SrTi2PbO6 (P4/mmm): finding the biaxial strain in the (001) plane that gives the wanted minimum direct gap

At which biaxial strain in the (001) plane does the minimum direct gap of SrTi2PbO6 (P4/mmm) come to 2.326 eV, within 0.020 eV? We run r2SCAN calculations in VASP to find out. We restrict the search to -3, -2, -1 and 0 %, since the setup allows runs at these settings only.

At 0 %, the first calculation yields 2.444 eV. At the outermost setting the first run gives a value that is too high. The remaining candidates all lie on one side, and the next run, with -2 %, gives 2.366 eV. A straight line through the last two runs reaches the target at about -3.0 %. The nearest available setting is -3 %, and it gives 2.271 eV. Between -3 % and -2 %, which sit next to each other among the available settings, the result crosses 2.326 eV without either run landing within the tolerance. The search reports -2 % as the closest, at 2.366 eV. Linear interpolation gives about -2.4 %.